Which biaxial strain in the (11-20) plane brings the maximum zone-centre phonon frequency without LO shift of HgTe (wurtzite) to 132.80 cm⁻¹, within 0.50 cm⁻¹? Calculations with PBEsol in CP2K 2026.2 can answer this. Please keep in mind that only -1.5, -0.75, 0, +0.75 and +1.5 % can be computed. Intermediate settings are not accessible.

At 0 %, the calculation gives 135.18 cm⁻¹. Because the result is too high and the trend is not yet known, I ran a second calculation at +1.5 %. The result was 129.92 cm⁻¹.

Drawing a straight line through the two most recent points puts the target near +0.68 %, so the next run is at +0.75 %, the closest setting available, and it yields 132.69 cm⁻¹. The result is within the tolerance, which ends the search after three runs.